We look for the thickness of a film with (11-20) faces at which the ionisation energy of BeCdTeSe (P3m1) reaches 5.706 eV, within 0.010 eV, and answer this with PBE+D3(BJ) calculations in SIESTA. All structures have already been relaxed with PBE, and we use them as they are. We restrict the search to 6.2, 8.3, 10.4 and 12.5 Å, since the setup allows runs at these settings only.

The first result is 5.549 eV, at 10.4 Å.

We are below the target, but one result cannot show the direction. A second run at 6.2 Å gives 5.706 eV. This lies within the tolerance, and the search closes after two runs.